Which of 10 point defects in crystals that contain gallium has a change in volume per atom of 1.020 %, within 0.100 %? Candidates were calculated one after another with LDA in GPAW.

The distance to the site's neighbours of each candidate, known from earlier calculations, is listed in the following table.

| candidate | crystal structure | defect | mean distance to neighbours (Å) |
|---|---|---|---|
| AlGaIn4As6 | P3m1 | Si-doped, cell of 36 atoms | 2.3913 |
| Ga4Se3S | P3m1 | 6.25% Si | 2.3710 |
| Ga5InSb3As3 | P3m1 | S-doped, cell of 36 atoms | 2.4542 |
| GaP | I-4m2 | Se-doped, +2.4% biaxial strain in the (001) plane, cell of 32 atoms | 2.5363 |
| Al4GaAs5 | Imm2 | 20% Ge | 2.4676 |
| AlGa5As5P | P3m1 | 20% Te | 2.6720 |
| AlGa2Sb3 | C222_1 | 25% Mg | 2.7297 |
| AgGaS2 | I-42d | Na-doped, cell of 32 atoms | 2.5722 |
| AlGa4Sb5 | R3m | Sn-doped, cell of 30 atoms | 2.5890 |
| GaInSb2 | R3m | 25% Sn | 2.8182 |

In earlier results for point defects in crystals that contain gallium, those with a larger distance to the site's neighbours were mostly found to have a larger change in volume per atom, and the candidates were selected accordingly.

For Si-doped AlGaIn4As6, the first candidate, the calculated change in volume per atom is -0.952 %. The result falls short of the target. Moving to a larger distance to the site's neighbours, we calculated Se-doped GaP (2.5363 Å) and obtained 0.031 %. From the last two results, a straight line meets the target at a distance to the site's neighbours of roughly 2.6822 Å. Among those left, AlGa5As5P with 20% Te is nearest with 2.6720 Å, and its result is 5.554 %. Following the linear estimate of about 2.5606 Å for the distance to the site's neighbours, the next candidate was Na-doped AgGaS2 (2.5722 Å), which yields 0.965 %. The search among crystals stopped here, with the sought crystal identified after four runs.